Selecting from crystals that contain magnesium by effective hole mass

To find an effective hole mass of 1.057 mₑ, within 0.030 mₑ, among 9 crystals that contain magnesium, we calculate the effective hole mass of single candidates in turn, with TM in VASP.

We start from values of band gap that were already calculated for every candidate:

| candidate | structure | band gap (eV) |
|---|---|---|
| MgCN2 | R-3m | 3.791 |
| La2MgHfO6 | R-3 | 4.496 |
| La2MgTiO6 | R-3 | 3.327 |
| MgZrInIr | F-43m | 0.780 |
| MgTiGaIr | F-43m | 1.128 |
| La2MgSiO6 | R-3 | 3.813 |
| MgZrAlIr | F-43m | 1.033 |
| Mg2GaAgTe4 | I-42m | 1.562 |
| MgZrTlIr | F-43m | 0.690 |

For crystals that contain magnesium, earlier results suggest that band gap and effective hole mass mostly rise together. A candidate with a larger band gap is therefore likely to have a larger effective hole mass, and we choose accordingly. The search opens with MgTiGaIr. Its effective hole mass is 0.713 mₑ. We fall short of the target, so the next candidate is Mg2GaAgTe4, with a larger band gap of 1.562 eV. Its result is 0.366 mₑ. Here the rule of thumb fails: the result for Mg2GaAgTe4 moved away from the target. The band gap alone does not fix the outcome, and we keep searching. Since we are below the target, we choose a crystal with a larger band gap. La2MgSiO6, at 3.813 eV, gives 1.739 mₑ. Too high, then, and so the next candidate should have a smaller band gap. We take La2MgTiO6 (3.327 eV) and find 1.074 mₑ. This value is within the tolerance, so this crystal is the one we wanted.